The band gap of 9 crystals of 5 elements is calculated one by one with rVV10 in Quantum ESPRESSO until one comes within 0.100 eV of 3.432 eV. For every candidate, the mean atomic mass is known in advance. The values are as follows.

```
candidate       structure  mean atomic mass (u)
ScGeSnSbTe5          P3m1                 110.7
H5C4SNO4              P-1                  10.9
H11C23S2O2F5          P-1                  11.1
Ta2Sn2TeSeS6         P3m1                  83.2
AsH5C4SO4             P-1                  14.9
Ag2C2SN2O              Pm                  39.5
Ta2Nb2Te3Se2S3       P3m1                  98.7
PH5C4SO4              P-1                  12.0
HgH4C3NCl2            P-1                  29.6
```

Since earlier results for crystals of 5 elements show that those with a higher mean atomic mass mostly have a smaller band gap, the mean atomic mass of each candidate offered a guide to where its band gap would lie.

The first candidate is Ta2Sn2TeSeS6, and its band gap comes out as 0.000 eV.

The result lies below the target. The next candidate therefore has a lower mean atomic mass: H5C4SNO4, at 10.9 u, which gives 3.433 eV.

This crystal is the one that was looked for, and the search ends after two runs.